The aim is the biaxial strain in the (010) plane giving CoNiPt2Si4 (Pm) a volume per atom of 13.392 Å³, within 0.020 Å³, found by rev-vdW-DF2 calculations in CP2K. Values exist only at -3, -2, -1 and 0 %, with no intermediate settings.

Run one, at 0 %, gives 13.597 Å³. The value so far is too high. Since stretching a crystal usually gives it more volume, the next run uses -2 %, which gives 13.390 Å³. This meets the target of 13.392 Å³: at -2 % the value is 13.390 Å³, after two runs.